Band gap among crystals that contain silicon

To find which of 13 crystals that contain silicon came to a band gap of 1.9 eV, within 0.1 eV, candidates were calculated singly in VASP with HSE06. The calculations used structures previously relaxed with PBEsol.

Each candidate's mean atomic mass had been known before the search and is given here.

\begin{tabular}{lrr}
\hline
candidate & structure & mean atomic mass (u) \\
\hline
Si3SnC4 & P3m1 & 31.4 \\
Si3GeC4 & P-43m & 25.6 \\
SiC & zinc blende & 20.0 \\
Mg2SiSnAs4 & I-4 & 61.9 \\
GaCuSi2O6 & C2/c & 28.5 \\
Zr3SiO8 & Cmmm & 35.8 \\
SiGe2SnO8 & Pm & 35.0 \\
SiGe2PbO8 & P3m1 & 42.4 \\
SiGe15 & P3m1 & 69.8 \\
Y6ZnSiN8 & Pm & 46.2 \\
BaSi2 & CdI2 type & 64.5 \\
Si4Ge & R-3m & 37.0 \\
TiSi3O8 & P3 & 21.7 \\
\hline
\end{tabular}

In earlier results for crystals that contain silicon, those with a higher mean atomic mass tended to have a smaller band gap. Candidates were chosen with this in mind.

1. SiC was calculated first. Its band gap was 2.3 eV.
2. The value lay above the target, so Si3GeC4, with a higher mean atomic mass (25.6 u), followed. It gave 2.4 eV.
3. Si3GeC4 went against the expected trend, moving away from the target, which showed that more than the mean atomic mass mattered. Since the value exceeded the target, the next candidate was Si3SnC4, with a higher mean atomic mass of 31.4 u. Its result was 1.9 eV.

With this result the crystal sought was found, and no further candidates were calculated.